At which biaxial strain in its plane does the band gap of LaYGeI2 (single layer) reach 0.21 eV, within 0.01 eV? Calculations with PW91+SOC in VASP answer this. Before these calculations, the structures had been relaxed with PBE. The settings available for runs are -1.5, -0.75, 0, +0.75 and +1.5 %, and no others.

The search begins with a run at +0.75 %, which gives 0.32 eV. The value is above the target. The direction is not yet known, so a second run follows at −0.75 %. It gives 0.21 eV. This falls within the tolerance of the target value, 0.21 eV. The search ends after two runs.